## Finding the biaxial strain in the (100) plane at which CsPbBrCl2 (P4/mmm) reaches a target band gap

For CsPbBrCl2 (P4/mmm), we look for the biaxial strain in the (100) plane that brings the band gap to 1.71 eV, within 0.01 eV. The runs are done with PBE in GPAW. Runs can only be done at -2.4, -1.2, 0, +1.2 and +2.4 %. Nothing in between is available.

The search begins at 0 %, with a result of 1.81 eV. With the value too high and no trend from one run, the next calculation at +1.2 % gives 1.85 eV. A straight line through the last two runs reaches the target at about -3.0 %. The nearest available setting is -2.4 %, which gives 1.71 eV. That is close enough to the target of 1.71 eV, so the search stops here after three runs.